**Step by step: screening crystals that contain aluminium for their minimum direct gap**

Which of 12 crystals that contain aluminium has a minimum direct gap of 1.08 eV, within 0.09 eV? We calculate the minimum direct gap with r2SCAN in the unnamed code, one candidate at a time.

From earlier calculations, we already know the volume per atom of each candidate. They are listed here.

| candidate | structure | volume per atom (Å³) |
|---|---|---|
| Al5Ga3N8 | Pm | 10.77 |
| Al5GaP6 | P3m1 | 20.51 |
| AlGa2AsP2 | C222_1 | 21.12 |
| Al4P3N | R3m | 17.84 |
| AlGa4P5 | R3m | 20.32 |
| Al5GaSb6 | P3m1 | 29.37 |
| Al5As2P3 | I-4m2 | 21.45 |
| Y2ScAlN4 | Cm | 12.55 |
| AlGa2As3 | P3m1 | 22.80 |
| LiAlTe2 | P3m1 | 26.60 |
| Mg2AlInO5 | P6_3/mmc | 11.32 |
| Sc3AlGa2N6 | Cm | 12.32 |

A useful pattern from earlier results: among crystals that contain aluminium, a larger volume per atom mostly comes with a smaller minimum direct gap. We will use this as a guide.

1. Starting with AlGa2As3, we get a minimum direct gap of 1.25 eV.
2. We are above the target, so we go to LiAlTe2, whose volume per atom of 26.60 Å³ is larger. This gives 1.56 eV.
3. Against our expectation, LiAlTe2 gives a result further from the target. Clearly more than the volume per atom matters here, and we carry on. To bring the value down toward the target, we try Al5GaSb6, with a larger volume per atom of 29.37 Å³. The result is 1.03 eV.

This crystal matches the target closely enough, and the search is complete.